**Looking through crystals that contain lanthanum for a given density of states near the Fermi level**

Here 13 crystals that contain lanthanum are checked one at a time for a density of states near the Fermi level of 0.925 states/eV per atom, to within 0.030 states/eV per atom, using PBEsol in Quantum ESPRESSO 7.5. Earlier calculations give the mean nearest-neighbour distance for each candidate:

| candidate | structure | mean nearest-neighbour distance (Å) |
|---|---|---|
| LaAl2 | cubic Laves | 3.0128 |
| LaAl3Ag2 | P6/mmm | 2.7838 |
| La2PtSiO6 | R-3 | 1.9653 |
| La2ZnAu | P4/mmm | 3.2060 |
| BaLaMg4 | F-43m | 3.3154 |
| La2MgTl | Heusler | 3.3833 |
| NaLaTiNbO6 | F-43m | 2.1123 |
| LaNi2Si | R-3m | 2.4933 |
| LaRu2Si2 | I4/mmm | 2.5444 |
| KLaTiNbO6 | F-43m | 2.1276 |
| La3Sc3Zn2C2 | P-4m2 | 2.5072 |
| Li2La | cubic Laves | 3.1703 |
| LaH | NiAs type | 2.5957 |

Among crystals that contain lanthanum, a larger mean nearest-neighbour distance has mostly gone with a higher density of states near the Fermi level in earlier results. That guides the choice here.

We start with LaAl3Ag2 and get 0.297 states/eV per atom. The result is too low. We move to BaLaMg4, whose mean nearest-neighbour distance is larger at 3.3154 Å, and get 0.918 states/eV per atom. This crystal meets the target, and we stop.